# Cr3Ru3P2 (Pm): locating a target density of states near the Fermi level as a function of biaxial strain in the (010) plane

The biaxial strain in the (010) plane at which the density of states near the Fermi level of Cr3Ru3P2 (Pm) reaches 0.79 states/eV per atom, within 0.01 states/eV per atom, is determined from PBEsol calculations performed with SIESTA 5.4.2. The accessible settings were limited to -1, 0, +1 and +2 %, and no intermediate values were considered.

The search is started at 0 %, where 0.83 states/eV per atom is obtained. A value above the target is obtained, so a second point is required to establish the trend. At -1 %, 0.79 states/eV per atom results. The result falls within the tolerance, and the search was terminated at this point.